The task: find, among 10 crystals of space group P4/mcc, a crystal whose formation energy is -0.611 eV/atom, within 0.100 eV/atom. Each candidate gets its own PBEsol calculation in VASP. We already know the volume per atom of each candidate from previous calculations. The values are as follows.

```
candidate,volume per atom (Å³)
Ti4NiP,14.29
Sr2TiSnO6,12.53
Sr2HfSnO6,13.35
Sr2ZrSnO6,13.51
TaTe4,28.75
TaSe4,22.04
Sr2TaGaO6,12.30
La2AlGaO6,11.22
La2ScAlO6,11.88
TaO4,10.51
```

The choice follows a trend seen in earlier results for crystals of space group P4/mcc. Those with a larger volume per atom mostly have a higher formation energy.

For Sr2TaGaO6, our first candidate, the formation energy is -2.857 eV/atom. We need a higher value, so we choose TaTe4, with a larger volume per atom of 28.75 Å³. Its result is -0.263 eV/atom. That is too high, so we turn to a crystal with a smaller volume per atom: TaSe4, with 22.04 Å³. It gives -0.543 eV/atom. That value matches the target, -0.611 eV/atom, and the search ends after three runs.